This entry searches 10 crystals that contain niobium for a density of states near the Fermi level of 0.923 states/eV per atom within 0.020 states/eV per atom, calculating one candidate at a time by vdW-DF-C09 in SIESTA 5.4.2. The structures used here had been relaxed beforehand with PBE+D3(BJ), not with the method of the calculations themselves. Each candidate's mean atomic mass is given below. These values are known before the search starts.

```
candidate  structure  mean atomic mass (u)
NbSe2       P6_3/mmc                    84
NbSbP2Cl2       P3m1                    58
NbPBr          P-6m2                    68
Nb2Se3S         P3m1                    76
NbPF           P-6m2                    48
Nb2CS2          R-3m                    52
NbMoS4            Cm                    53
NbMoSe2S2       P3m1                    68
ScNbSe2S2       C2/m                    60
NbWMoS6           Cm                    63
```

I choose candidates with the help of earlier results for crystals that contain niobium: in these, the mean atomic mass and the density of states near the Fermi level mostly rise together, so a higher mean atomic mass points to a higher density of states near the Fermi level. I start with NbMoSe2S2 and obtain 0.476 states/eV per atom. The value falls short of the target. Next comes NbSe2, with a higher mean atomic mass of 84 u, and it gives 0.935 states/eV per atom. So this is the crystal the search was meant to find.